Which share of F replaced by H gives NaF (rock salt) a density of 1.82 g/cm³, to within 0.07 g/cm³? We find out by calculating with r2SCAN+D3(BJ) in GPAW. The runs are limited to 0, 25, 50, 75 and 100 %, and nothing in between.

At 0 %, our first calculation gives 2.90 g/cm³.
Starting at an end of the range, we get a value that is too high. That leaves one direction to search in. 50 % comes next and gives 2.18 g/cm³.
If we draw a straight line through the last two points, it reaches the target near 75 %. We run the closest available setting, 75 %, and get 1.84 g/cm³.
That falls inside the tolerance around the target, and we are done after three runs.